This record addresses the following question: which of 9 crystals that contain silicon has a volume per atom of 8.2 Å³, within 0.8 Å³? The volume per atom is calculated for one candidate at a time with r2SCAN+D4 in VASP. The following table gives the known mean atomic mass for all candidates.

```
candidate	structure	mean atomic mass (u)
SiO2	I4_1/amd	20
Mg3ZnSi2	Pn-3m	32
Si2TeS3	Cm	47
SiSeS	P2/m	46
SiO2	P3_121	20
SiC	rock salt	20
SiTe2	Ibam	94
SiO2	P4_12_12	20
SiS2	Ibam	31
```

For crystals that contain silicon, earlier results indicate that mean atomic mass and volume per atom mostly rise together. Candidates with a higher mean atomic mass are therefore expected to have a larger volume per atom.

The first candidate is Si2TeS3, with a volume per atom of 28.1 Å³. To bring the result down, a crystal with a lower mean atomic mass is chosen, namely SiO2 (I4_1/amd) at 20 u, and it yields 8.5 Å³. The result is close enough to 8.2 Å³, so this is the crystal that was looked for. The search took two runs.